Matching a set change in volume per atom within a group of point defects in crystals that contain arsenic

Search over 12 point defects in crystals that contain arsenic for a change in volume per atom of 2.168 % within 0.200 %. Method: PBE+D3 in CP2K 2026.2, one candidate per run.

From earlier calculations, the candidates have the following distances to the site's neighbours.

| candidate | crystal structure | defect | mean distance to neighbours (Å) |
|---|---|---|---|
| Cu3AsS4 | Pmn2_1 | Cl-doped, cell of 32 atoms | 2.490 |
| AlInSbAs | R3m | Ge-doped, cell of 28 atoms | 2.560 |
| Ga2InAs2P | P3m1 | 25% Si | 2.413 |
| InAs | zinc blende | 25% Ge | 2.646 |
| GaIn2As3 | P3m1 | 5.56% Te | 2.897 |
| Al2GaAsP2 | P3m1 | Zn-doped, cell of 24 atoms | 2.427 |
| Al3SbAs2 | P3m1 | P-doped, cell of 24 atoms | 2.402 |
| AlGa2Sb2As | Imm2 | Se-doped, cell of 30 atoms | 2.614 |
| AlGa3Sb2As2 | P-4m2 | 16.7% Zn | 2.492 |
| Al2GaAs3 | I-4m2 | 16.7% S | 2.462 |
| GaInAs2 | R3m | 25% Zn, −1% biaxial strain in the (0001) plane | 2.461 |
| Cu3AsSe4 | I-42m | 16.7% Zn | 2.473 |

Earlier results for point defects in crystals that contain arsenic show that those with a larger distance to the site's neighbours mostly have a larger change in volume per atom. This guides the choice.

1. Start with GaInAs2 with 25% Zn: -1.818 %.
2. The result is too low. GaIn2As3 with 5.56% Te, with the larger distance to the site's neighbours of 2.897 Å, follows and gives 2.079 %.

This is the crystal sought. The search took two runs.